I looked among 9 crystals of space group I-42d that contain phosphorus for a density of 4.411 g/cm³, within 0.070 g/cm³. The density was calculated for one candidate after another, with MACE-MPA-0 in MACE. For all candidates, the mean atomic mass was known beforehand. It is listed here.

```
candidate,mean atomic mass (u)
BeSnP2,47.42
ZnGeP2,49.99
ZnSnP2,61.51
MgSiP2,28.58
Y2AsPO8,34.31
ZnSiP2,38.85
CdSiP2,50.61
MgSnP2,51.24
RbPH2O4,22.81
```

Among crystals of space group I-42d that contain phosphorus, earlier results show that those with a higher mean atomic mass mostly have a higher density. I used this to guide the choice.

My first calculation was for MgSnP2. The result is 3.382 g/cm³.

The result lies below the target, so the next candidate was ZnSnP2, with a higher mean atomic mass of 61.51 u. Its result is 4.372 g/cm³.

This crystal meets the target of 4.411 g/cm³, and I ended the search here.